# The thickness of a film with (111) faces that gives W (bcc) a chosen mean nearest-neighbour distance

The search varies the thickness of a film with (111) faces until the mean nearest-neighbour distance of W (bcc) matches 2.5049 Å within 0.0070 Å, using PBE in Quantum ESPRESSO 7.5. Runs are possible at 4.6, 7.4, 10.1 and 12.9 Å only.

The search begins at 12.9 Å, which yields 2.6463 Å. The first result, from a setting at the end of the range, lies above the target. The remaining settings all lie on one side, and the search picks 7.4 Å from them. This run returns 2.6078 Å. The step went the right way and stopped short, so the run at 4.6 Å, further along, follows and gives 2.5019 Å. With this result inside the tolerance, the search concludes after three runs.